### Locating a wanted formation energy among crystals that contain gallium

Which of 15 crystals that contain gallium reaches a formation energy of -0.3580 eV/atom, within 0.0400 eV/atom? To answer this, the formation energy is calculated with PBEsol in VASP, one candidate after another.

The table below gives the volume per atom of the candidates, taken from earlier calculations.

```
candidate	volume per atom (Å³)
AlGaB2Sb4 (Pmm2)	23.1
AlGaPbO4 (Cc)	14.6
Al6GaBAs8 (P3m1)	21.8
Al5GaP4N2 (Cm)	16.6
TaGa2Ni (I4/mmm)	14.4
Ga2Cd2BiSbS8 (C2)	24.9
Lu2MgGa (Heusler)	21.9
GaInSbAs (I-4m2)	28.4
Ga3Re (P4_2/mnm)	18.2
AlGa3Bi3As (Pmm2)	29.3
Al2GaIn3N6 (P31m)	13.1
ScTaGa2 (Pmn2_1)	17.4
SrGa4 (I4/mmm)	20.5
GaAlN2 (Pmn2_1)	10.9
Ga5SbAs4 (Cm)	23.8
```

The choice of candidates is guided by earlier results for crystals that contain gallium, in which the formation energy is mostly higher where the volume per atom is larger. For the first candidate, AlGaPbO4, the result is -2.1333 eV/atom. Because the value is below the target, AlGa3Bi3As is tried next, since its volume per atom of 29.3 Å³ is larger. It returns -0.0053 eV/atom. A straight line through the last two results puts the target at a volume per atom of about 26.9 Å³. Among the remaining candidates, GaInSbAs comes nearest, with 28.4 Å³, and it gives -0.1291 eV/atom. With the value too high, the next choice is Ga2Cd2BiSbS8, which has a smaller volume per atom of 24.9 Å³ and gives -0.4135 eV/atom. After four runs, the search ends without a match. Taken together with the rule that guided the selection, the results so far place the wanted crystal at a volume per atom between 24.9 Å³ and 28.4 Å³, yet none of the candidates still untried falls within that interval. The closest result obtained was that of Ga2Cd2BiSbS8, at -0.4135 eV/atom.